To find which of 12 films with (11-20) faces that contain chlorine comes within 0.100 eV of an ionisation energy of 5.804 eV, I ran PBE in GPAW for one candidate at a time. The structures used here were relaxed beforehand with PBEsol. Previous calculations provide the band gap for all candidates, as follows:

```
candidate,crystal structure,film,band gap (eV)
RbKCl2(11-20),R-3m,4.5 Å,4.25
Ag2BrCl(11-20),R-3m,7.9 Å,1.05
Mg2AsCl(11-20),R3m,10.9 Å,0.80
NaLiCl2(11-20),R-3m,11.3 Å,4.76
RbBa2PCl2(11-20),P-6m2,4.5 Å,1.10
Li2BrCl(11-20),P3m1,4.0 Å,5.54
Cd2AsCl(11-20),P3m1,8.9 Å,0.74
LiAg2BrCl2(11-20),P3m1,3.8 Å,2.68
Na3YCl6(11-20),R-3,7.0 Å,4.59
Ca2SbCl(11-20),P3m1,4.6 Å,1.47
LiAgCl2(11-20),R-3m,7.4 Å,2.59
Cs2TiBr3Cl3(11-20),R3m,14.8 Å,1.73
```

Earlier results for films with (11-20) faces that contain chlorine show that those with a larger band gap mostly have a higher ionisation energy. I used this to choose the candidates. I started with NaLiCl2(11-20). Its ionisation energy comes out as 6.445 eV. That is too high, so the next candidate has a smaller band gap: RbKCl2(11-20), at 4.25 eV. It gives 5.730 eV. That meets the target of 5.804 eV, and the search stops after two runs.